## Finding the share of Sb replaced by As that gives Al3GaSb4 (P-43m) a chosen transverse speed of sound

For Al3GaSb4 (P-43m), the transverse speed of sound should reach 2.771 km/s, within 0.030 km/s. The share of Sb replaced by As needed is found with PBEsol in VASP 6.6.1. The choice is limited to 0, 25, 50, 75 and 100 %, since runs are possible only there.

A first run at 25 % yields 2.656 km/s.

Too low, but a single run gives no direction. A second run at 50 % gives 2.785 km/s.

That is close enough to 2.771 km/s. The search needed two runs in all.

Between the runs, exactly 2.771 km/s corresponds to about 47.3 %.